At which pressure does the lattice parameter b of AlIn3Sb2N2 (Cmm2) come to 8.600 Å, within 0.004 Å? This is determined here by calculations with rev-vdW-DF2, carried out in CP2K. Only the settings 0, 1, 2 and 3 GPa were available for the runs.

The search begins at 0 GPa, with a result of 8.655 Å.

At this point the result is too high. It is known that pressure usually shortens the lattice parameters. This points the search toward 2 GPa, where the value is 8.599 Å.

This is within the tolerance of the target, so the search ends here.

An interpolation between the calculated points places the exact value of 8.600 Å at about 1.96 GPa.